Aim: a crystal among 9 crystals of two elements with a band gap of 3.6 eV, within 0.1 eV. Method: B3LYP in PySCF, one candidate at a time. The geometries had been relaxed with LDA before I ran these calculations. Known beforehand is the mean atomic mass of each candidate, as listed here:

```
candidate,mean atomic mass (u)
GaSb (wurtzite),96
GaN (wurtzite),42
HgSe (zinc blende),140
AlSb (zinc blende),74
SiGe (Pmma),50
InSb (zinc blende),118
GaP (wurtzite),50
ZnSe (zinc blende),72
GaAs (wurtzite),72
```

I guide the choice by a trend seen in earlier results for crystals of two elements: those with a higher mean atomic mass mostly have a smaller band gap. My first calculation is for HgSe. It gives 0.0 eV. Too low. The next candidate has a lower mean atomic mass: GaN (42 u). The result is 3.6 eV. The result is close enough to 3.6 eV, so this crystal is my answer.